For CdO (rock salt), the biaxial strain in the (001) plane is sought at which the volume per atom comes to 13.323 Å³ (within 0.030 Å³). The runs use rev-vdW-DF2 in VASP 6.6.1. Runs are possible only at the following settings: -2, -1, 0, +1 and +2 %.

At +1 % the first run gives 13.473 Å³. 0 % is chosen next, because the value is too high and stretching a crystal usually gives it more volume. It gives 13.340 Å³. This lies within the tolerance of the target, so no further run is needed. Total: two runs.